**Searching among crystals that contain tellurium for a crystal with a prescribed mean nearest-neighbour distance**

In this protocol the mean nearest-neighbour distance of 10 crystals that contain tellurium is calculated one crystal after the other with PET-MAD-S 1.6 in UPET 0.3.1 until one of them reaches 3.143 Å within 0.030 Å. Already available for every candidate is the mean atomic mass, listed in the following table.

```
candidate    structure  mean atomic mass (u)
Zn6TeSe2S3        P3m1                    65
Mg3Te2Se         I-4m2                    68
TaTe4           P4/mcc                   138
Al2TeC             R3m                    48
CdPbTe2         P4/mmm                   144
CdPb2Te2Se        I4mm                   143
Zn3CdTe2Se2       Fmm2                    90
Ga2TeSe           Fmmm                    87
Pb2TeSe           R-3m                   155
GeSnTeSe          Pmm2                    99
```

In earlier results for crystals that contain tellurium, those with a higher mean atomic mass have mostly shown a larger mean nearest-neighbour distance too, and the selection of candidates relies on this.

For Zn3CdTe2Se2, with which the search opens, the result is 2.547 Å.

To raise the value toward the target, a crystal with a higher mean atomic mass is chosen next: Pb2TeSe, at 155 u, which gives 3.154 Å.

This lies within the tolerance around the target of 3.143 Å, so this crystal is the one sought, found after two runs.